The question here is which of 8 crystals of space group I-42d has an elastic constant C11 of 92.0 GPa, within 7.0 GPa. The elastic constant C11 is calculated one candidate at a time with PBEsol in the unnamed code. For each candidate, the mean nearest-neighbour distance has been calculated before, and the values are given in the table below.

| candidate | mean nearest-neighbour distance (Å) |
|---|---|
| MgGeN2 | 1.9258 |
| CdGeAs2 | 2.4914 |
| Lu2GeTe | 2.7562 |
| LiGaSe2 | 2.4397 |
| ZnPbP2 | 2.4237 |
| BePbN2 | 1.8904 |
| SnO2 | 1.9519 |
| LiInTe2 | 2.7445 |

Earlier results for crystals of space group I-42d show that those with a larger mean nearest-neighbour distance mostly have a lower value of the elastic constant C11. This was used to guide the choice of candidates.

1. Starting with BePbN2, the elastic constant C11 comes out as 216.2 GPa.
2. This is too high, so the next candidate has a larger mean nearest-neighbour distance: ZnPbP2, with 2.4237 Å. It gives 92.9 GPa.

The result is within the tolerance, which means this crystal is the answer, found after two runs.